Question: for which share of Si replaced by Ge is the lattice parameter c of TiSi (Pnma) equal to 5.0147 Å, within 0.0020 Å? I settle it with calculations at the PBE level in CP2K. For the calculations, I am limited to 0, 6.25, 12.5 and 25 %.

The first run, at 25 %, gives 5.0378 Å. Starting from the extreme setting gave a value that is too high, so I move inward to 12.5 %. The result is 5.0227 Å.

A straight line through the last two runs reaches the target at about 5.9 %. The nearest available setting is 6.25 %, which gives 5.0160 Å. That is close enough to the target of 5.0147 Å, and I stop.

Here is the full list of runs, kept in the order I ran them.

| share replaced (%) | c (Å) |
|---|---|
| 25 | 5.0378 |
| 12.5 | 5.0227 |
| 6.25 | 5.0160 |